The task is to find the share of In replaced by Ga at which InSe (P-6m2) has a volume per atom of 24.9 Å³, to within 0.1 Å³. Each run uses r2SCAN+D3(BJ) in VASP 6.6.1. Runs can only be done at 0, 12.5, 50, 87.5 and 100 %. Nothing in between is available.

The search begins at 87.5 %, with a result of 25.1 Å³. The first value lies above the target. Which way to move is not yet known, so a second run follows at 12.5 %, with 28.9 Å³. Since the last step led away from the target, we go to the other side, to 100 %, and obtain 24.5 Å³. Neither 87.5 % nor 100 %, adjacent among the available settings, gives a result within the tolerance, although their results enclose 24.9 Å³. The closer of the two is 87.5 % with 25.1 Å³. A linear estimate places the crossing at about 92 %.